To determine the biaxial strain in the (001) plane at which Li2TaNbO6 (C2) attains a strain normal to the plane of −0.7 %, within 0.1 %, a series of PBE calculations was carried out in VASP. Only the settings -1.5, -0.75, +0.75 and +1.5 % can be examined, as the runs are restricted to these values.

Starting at +0.75 %, the calculation gives 0.4 %. This is too high, and a single run does not show in which direction to move, so a second calculation is made at −0.75 %. It gives −0.4 %. A linear estimate based on the two most recent runs places the target near −1.31 %, so the next calculation is made at −1.5 %, the closest available setting. It yields −0.7 %. This is close enough to the target of −0.7 %, and the search ended after three runs.